The task was to identify which of 10 crystals of space group Immm has a bulk modulus of 273.22 GPa within 4.00 GPa. The bulk modulus was computed successively for individual candidates with PBEsol in the unnamed code. The mean nearest-neighbour distance of each candidate, known from earlier calculations, is listed in the following table.

```
candidate	mean nearest-neighbour distance (Å)
Zr3CN2	2.2893
Y3In2N5	2.3804
VCu2	2.4411
Ti3CN2	2.1103
Hf3CN2	2.2603
Sc3Al2N5	2.1045
Ru3WO8	1.9259
SiGe3Sn4O16	1.8961
In2Se3	2.6990
VPd2	2.6626
```

Among crystals of space group Immm, a larger mean nearest-neighbour distance has mostly been found together with a lower bulk modulus in earlier results, and the selection of candidates was guided accordingly. We began with VCu2, for which the bulk modulus is 186.76 GPa. Since the result is too low, Sc3Al2N5, whose mean nearest-neighbour distance is smaller at 2.1045 Å, was calculated next, giving 226.80 GPa. To raise the result, we selected a crystal with a smaller mean nearest-neighbour distance: Ru3WO8, at 1.9259 Å. Its calculation yields 274.32 GPa. The result lies within the tolerance, and this crystal is therefore the one sought.